# Screening crystals that contain oxygen for a chosen band gap

Among 9 crystals that contain oxygen, one with a band gap of 3.610 eV, within 0.200 eV, is sought. Candidates are calculated one at a time with PBEsol+D3(BJ) in GPAW 26.7.0. Structural relaxation had been carried out separately, with r2SCAN+D3(BJ).

Already known for each candidate is the mean atomic mass, listed as follows.

| candidate | mean atomic mass (u) |
|---|---|
| In2Ge4O11 (P-1) | 40.9 |
| As3H5O10 (P-1) | 21.7 |
| CuSn3O4 (P4mm) | 60.5 |
| Al2CdSnO6 (P-3m1) | 38.1 |
| H2SO3 (P1) | 13.7 |
| Ga2Ge4O11 (P-1) | 35.6 |
| ZnGa2SiO6 (P-6m2) | 32.9 |
| AsPO4 (Pnma) | 28.3 |
| Al2Ge4O11 (P-1) | 30.6 |

Since earlier results for crystals that contain oxygen mostly pair a higher mean atomic mass with a smaller band gap, the search is steered accordingly.

1. The first candidate is CuSn3O4, with a band gap of 0.000 eV.
2. The result is too low, which points to a lower mean atomic mass. The next candidate is therefore Al2CdSnO6, with a mean atomic mass of 38.1 u, and it gives 0.000 eV.
3. This result is too low, so a crystal with a lower mean atomic mass is taken next: H2SO3, with a mean atomic mass of 13.7 u. It gives 5.292 eV.
4. A straight line through the last two results puts the target at a mean atomic mass of about 21.5 u. Of the crystals left, As3H5O10 comes nearest, at 21.7 u, and gives 3.498 eV.

The crystal sought is thus found, its value meeting the target of 3.610 eV within the tolerance.